The volume per atom of Si2Ge (C2/m) is to be brought to 22.95 Å³, within 0.02 Å³. The required strain along [100] under uniaxial stress is found by runs with GFN1-xTB, done in tblite. Calculations can be carried out at -1.5, 0, +1.5 and +3 %, and at no other settings.

At 0 %, a first value of 22.81 Å³ is obtained. The present value is too low. The side to search is set by a known relation: stretching a crystal usually gives it more volume. Accordingly +3 % is used. It yields 23.10 Å³. From a linear estimate, the target is expected near +1.4 %. So +1.5 % is used, as the closest setting. The result is 22.96 Å³. The target of 22.95 Å³ is therefore reached within the tolerance. The search stops here.